## Choice of share of Pt replaced by Pd for a target density of LiCdPt6 (P4/mmm)

Runs with PBEsol in the unnamed code determine at which share of Pt replaced by Pd the density of LiCdPt6 (P4/mmm) comes to 16.0 g/cm³, within 0.4 g/cm³. Only the settings 0, 25, 58.3, 83.3 and 100 % are accessible to the calculations.

At 58.3 %, the first run yields 13.8 g/cm³. The result falls short of the target, but one run cannot show the direction. A second run, at 25 %, yields 16.2 g/cm³. The result is within tolerance, which ends the search after two runs.